## Search over shear strain between [0001] and [1-100] for a target mean nearest-neighbour distance of GePb2Se3 (P-3m1)

At which shear strain between [0001] and [1-100] does the mean nearest-neighbour distance of GePb2Se3 (P-3m1) reach 2.9074 Å, within 0.0010 Å? Calculations with PET-OMAD-S in UPET answer this. Results can be obtained at 0, +1.2, +2.4 and +3.6 % only.

The search begins at 0 %, which gives 2.9231 Å. At the extreme setting of the first run, the value is too high. This leaves settings on one side only. The search moves to +2.4 %. It gives 2.9080 Å. This lies within the tolerance. The search ends after two runs.